Task: determine the biaxial strain in the (0001) plane for which the band gap of Mg2CdHg3O6 (R3) equals 0.69 eV to within 0.01 eV, using HSE06+D3(BJ) calculations in the unnamed code. The geometries used here come from relaxations with PBEsol. Restrict the search to -1, 0, +1 and +2 %, since these are the only settings at which runs can be carried out.

The first run, at 0 %, gives 0.73 eV.

This is too high, and one run does not show which way to go, so a second run is made at +1 %. It gives 0.70 eV.

This falls within the tolerance, which ends the search.